The question is which biaxial strain in the (001) plane brings the product of resistivity and mean free path of ScAs (rock salt) to 35.647 ×10⁻¹⁶ Ω m², with a tolerance of 0.300 ×10⁻¹⁶ Ω m². It is answered with PBEsol calculations in the unnamed code. Only the following settings can be computed: -2, -1, 0, +1 and +2 %.

The first run, at 0 %, gives 37.395 ×10⁻¹⁶ Ω m². A second run at -2 % is needed to establish the direction, since the first value is too high. It gives 34.792 ×10⁻¹⁶ Ω m².

A straight line through the last two runs reaches the target at about -1.3 %. The nearest available setting is -1 %, which gives 35.721 ×10⁻¹⁶ Ω m². This is within the tolerance, and the search ends here.